The aim is to find the biaxial strain in the (001) plane at which the density of HfTiO4 (Pnc2) reaches 7.02 g/cm³, within 0.02 g/cm³. Calculations with MACE-MPA-0 in MACE 0.3.16 answer this. Only the settings -2.4, -1.2, 0, +1.2 and +2.4 % were available for the runs.

A first calculation at 0 % returns 6.95 g/cm³.
The value obtained so far is too low. Since stretching a crystal usually lowers its density, the search moves to -2.4 %. This run gives 7.11 g/cm³.
Fitting a straight line to the last two runs points to about -1.0 %. We take -1.2 % as the nearest option. The result is 7.03 g/cm³.
The result is within the tolerance. No further runs are needed.